### Which biaxial strain in the (0001) plane brings HfSiC2 (R3m) to the set mean nearest-neighbour distance

For HfSiC2 (R3m), the biaxial strain in the (0001) plane is varied until the mean nearest-neighbour distance is 1.982 Å within 0.001 Å. Each run is a PET-OMat-S calculation in UPET 0.3.1. Possible settings: 0, +0.75, +1.5 and +2.25 % only.

At +2.25 % the result is 1.994 Å. Next run: +1.5 %, chosen because the value is too high and stretching a crystal usually moves its atoms apart. It gives 1.990 Å.

A straight line through the last two runs reaches the target at about 0.00 %. The nearest available setting is 0 %, which gives 1.982 Å. Target reached within the tolerance after three runs, so no further runs are needed.

Table of these runs, chronological:

```
strain (%)  mean nearest-neighbour distance (Å)
2.25                                      1.994
1.5                                       1.990
0                                         1.982
```